Among 11 films with (11-20) faces that contain germanium, the aim is to find a crystal with an electron affinity of 3.54 eV, within 0.06 eV. The calculations use HSE06 in VASP 6.6.1 and treat one candidate at a time. Structural relaxation had been done earlier, with PBEsol.

Earlier calculations provide the band gap for every candidate, as listed in the table.

```
candidate          crystal structure                     film  band gap (eV)
Ge3TeSeS(11-20)                 P3m1                    7.9 Å            1.1
Si3Ge(11-20)                    P3m1          3.9 Å, H-capped            3.7
Ge2SnSe3(11-20)                 P3m1                    4.0 Å            1.6
Ge2SnTe2Se(11-20)               P3m1                    8.3 Å            1.0
GeSnTeS(11-20)                   R3m                    8.3 Å            1.1
SiGe(11-20)                     P3m1          3.9 Å, H-capped            2.9
Ge(11-20)                   P6_3/mmc         10.0 Å, H-capped            1.7
Ge4SnTe2S3(11-20)                R3m                    6.0 Å            0.8
Ge2Pb3Te5(11-20)                   –  11 Å, Ge at the surface            0.4
Ge2TeSe(11-20)                   R3m                   10.1 Å            0.9
SiGe3(11-20)                    P3m1          7.9 Å, H-capped            2.1
```

Since earlier results for films with (11-20) faces that contain germanium show that those with a larger band gap mostly have a smaller electron affinity, the band gap of each candidate offered a guide to where its electron affinity would lie. The search starts with Ge(11-20), which gives an electron affinity of 3.15 eV. This is too low, so a crystal with a smaller band gap is next: Ge3TeSeS(11-20), whose band gap is 1.1 eV. It gives 3.88 eV. The last two results, joined by a straight line, point to a band gap of about 1.4 eV. Running Ge2SnSe3(11-20) (1.6 eV), the nearest remaining, gives 3.62 eV. Taken together, the results so far and the rule that guided the search place the band gap of the wanted crystal between 1.6 eV and 1.7 eV. None of the candidates still untried falls within that interval, so the search ends here after three runs. The closest result was that of Ge2SnSe3(11-20), at 3.62 eV.